At which strain along [0001] under uniaxial stress does the volume per atom of Al2Ga2Sb3As (R3m) come to 26.46 Å³, within 0.02 Å³? Calculations with LDA in CP2K are used to answer this. The available settings were limited to -2.25, -1.5, -0.75 and 0 %.

At 0 %, the first run yields 26.57 Å³. It is known that stretching a crystal usually gives it more volume. With the current value too high, this points to -0.75 %, and the result there is 26.45 Å³. That result lies close enough to 26.46 Å³, so no further run is needed.